Finding a crystal with a set formation energy among crystals that contain molybdenum

Among 11 crystals that contain molybdenum, we looked for a formation energy of -1.14 eV/atom to within 0.06 eV/atom, calculating one candidate at a time with LDA in SIESTA. The table below lists the mean nearest-neighbour distance of each candidate, taken from earlier calculations.

```
candidate  structure  mean nearest-neighbour distance (Å)
NbMo3Te8       P-6m2                                2.734
MoSnSe4         P3m1                                2.627
NbCo2Mo         Cmmm                                2.603
ZrMoN           P3m1                                2.140
MoSiGe          P4mm                                2.602
ZrMoN2         P-6m2                                2.173
YMoSe3          P3m1                                2.541
WMoN             R3m                                2.133
WMo3Se8           Pm                                2.536
ZrMoN2         P-3m1                                2.199
Al4Ni2Mo3       C222                                2.516
```

Among crystals that contain molybdenum, a larger mean nearest-neighbour distance had mostly gone with a higher formation energy in earlier results, and we chose candidates accordingly. First calculated was NbCo2Mo, with a formation energy of -0.07 eV/atom. Too high. The next candidate, ZrMoN, had a smaller mean nearest-neighbour distance of 2.140 Å and came out at -1.16 eV/atom. This was the crystal we were looking for, so the search ended after two runs.